Using UPET 0.3.1 with PET-OMat-S, we looked for the pressure at which SnSb (P6/mmm) attains a maximum zone-centre phonon frequency without LO shift of 151.1 cm⁻¹, accepting results within 2.0 cm⁻¹. Runs are available at 0, 1.5, 3 and 6 GPa and at no other settings.

Beginning at 3 GPa, we find 128.0 cm⁻¹. The value lies below the target. With only one point we cannot tell the direction, so we tried 0 GPa next and obtained 111.0 cm⁻¹. From a straight line through the last pair of results, the target should be reached near 7.1 GPa. The nearest setting available to us is 6 GPa, and it yields 151.7 cm⁻¹. That result lies within the tolerance, and no further runs were needed. The search took three runs in total.

All of the runs described above are summarised in the following table, in chronological order.

| pressure (GPa) | max. phonon at Γ, no LO shift (cm⁻¹) |
|---|---|
| 3 | 128.0 |
| 0 | 111.0 |
| 6 | 151.7 |